Among 13 crystals with the Heusler structure, we search for one with a maximum zone-centre phonon frequency without LO shift of 257.2 cm⁻¹ within 9.0 cm⁻¹, calculating each candidate separately with MACE-MPA-0 in MACE 0.3.16. The table gives the known mean atomic mass of the candidates.

```
candidate  mean atomic mass (u)
YTlAu2                      172
Ni2MoSn                      83
Cd2AgAu                     132
TiAl2Ni                      40
LiGa2Ni                      51
TiAl2Co                      40
ZrFe2C                       54
TiZn2Co                      59
ZnCo2As                      65
Lu2MgGa                     111
AlCu2Pt                      87
NiAu2Sn                     143
Ni2PdSn                      86
```

Earlier results for crystals with the Heusler structure show that those with a higher mean atomic mass mostly have a lower maximum zone-centre phonon frequency without LO shift. This guides the choice of the next candidate.

For Ni2PdSn, the first candidate, the result is 181.6 cm⁻¹. To bring the value up, the next candidate has a lower mean atomic mass: LiGa2Ni (51 u). It returns 381.8 cm⁻¹. Next, a linear estimate gives a mean atomic mass of about 73 u, and ZnCo2As, with 65 u, is the closest candidate left. It gives 208.4 cm⁻¹. By a straight line through the two latest results, the target lies near a mean atomic mass of 61 u. Trying TiZn2Co (59 u) gives 251.5 cm⁻¹. This is the crystal we were looking for, so the search ends.